Using PET-OMAD-S in UPET, we search for the pressure that gives ScZn2Se3F (P-6m2) a volume per atom of 16.0 Å³, within 0.1 Å³. Calculations were possible only at 0, 2, 4 and 8 GPa.

The first run, at 2 GPa, gives 16.8 Å³. The value so far is too high. Since pressure lowers the volume per atom, the next setting should lie on the side that corrects this, so we try 8 GPa, which gives 15.9 Å³. The result is within the tolerance, so the search is complete after two runs in total. Interpolation between the runs puts the point of exactly 16.0 Å³ at about 7.33 GPa.